For GaInSb2 (R3m), we look for the pressure that gives a lattice parameter a of 4.49 Å within 0.01 Å. The lattice parameter a is calculated with PBE, using VASP. Runs can be done at 0, 1.5, 3 and 6 GPa, and at no other setting.

The first setting tried is 0 GPa, which gives 4.55 Å. At this point the result is too high. It is known that pressure usually shortens the lattice parameters. Applying this, the next setting is 3 GPa, and the run gives 4.45 Å. A straight line through the last two runs reaches the target at about 1.8 GPa. The nearest available setting is 1.5 GPa, and it gives 4.49 Å. This is within the tolerance, so the search ends.